Finding the biaxial strain in the (001) plane that gives GaAg6Bi (Pmm2) its desired volume per atom

Calculations with PBEsol, performed in SIESTA, are used to locate the biaxial strain in the (001) plane at which GaAg6Bi (Pmm2) has a volume per atom of 18.537 Å³, within 0.020 Å³. Within this study, a crystal can be computed at -2.25, -1.5, -0.75 and 0 % only.

A first calculation at 0 % yields 18.783 Å³.

It is well established that stretching a crystal usually gives it more volume. As the current result was too high, the setting -1.5 % was the sensible next choice, and it returned 18.542 Å³.

That is close enough to the target of 18.537 Å³, so the search stops after two runs.